# The mean nearest-neighbour distance of Li (bcc) as a function of thickness of a film with (110) faces

The aim is the thickness of a film with (110) faces that brings the mean nearest-neighbour distance of Li (bcc) to 2.8661 Å within 0.0004 Å. The calculations use BLYP in Quantum ESPRESSO 7.5. Calculations are available only at 7.3, 9.7, 12.1 and 14.6 Å.

The first run, at 12.1 Å, gives 2.8834 Å.

The value is too high. One run cannot indicate the direction, so we add a second run at 14.6 Å, which gives 2.8903 Å.

We reverse direction to 7.3 Å, since the previous step led away from the target. This gives 2.8649 Å.

With the target bracketed by 7.3 Å and 12.1 Å, the next calculation is at 9.7 Å, yielding 2.8659 Å.

This result lies within the tolerance, which ends the search after four runs.